# Finding the pressure at which WMoO6 (P4/mmm) has a given lattice parameter a

The task is to find the pressure at which WMoO6 (P4/mmm) has a lattice parameter a of 3.799 Å. A deviation of 0.003 Å is allowed. Each run is a calculation with PBEsol, done in VASP 6.6.1. A calculation is possible at 0, 4, 8 and 12 GPa, but at no other setting.

At 4 GPa, the first calculation gives 3.779 Å.

We have a value that is too low. It is known that pressure usually shortens the lattice parameters. This points to 0 GPa as the next setting. That run gives 3.800 Å.

This value is close enough to the target of 3.799 Å. The search stops here.